Choice of share of Ti replaced by Mg for a target distance to the site's neighbours of Ti (hcp)

Target: a distance to the site's neighbours of 2.9324 Å for Ti (hcp), within 0.0020 Å. The share of Ti replaced by Mg is varied, and each run is calculated with MACE-MPA-0 in MACE 0.3.16. Only the settings 0, 2.78, 4.17 and 6.25 % are accessible to the calculations.

Starting at 6.25 %, the result is 2.9385 Å.

With the value of the first run too high at the extreme setting, the search can proceed in one direction only. It continues with 4.17 %, giving 2.9382 Å.

The last step went the right way but not far enough, so 2.78 % is next. It gives 2.9323 Å.

This lies within the tolerance, and the search is complete.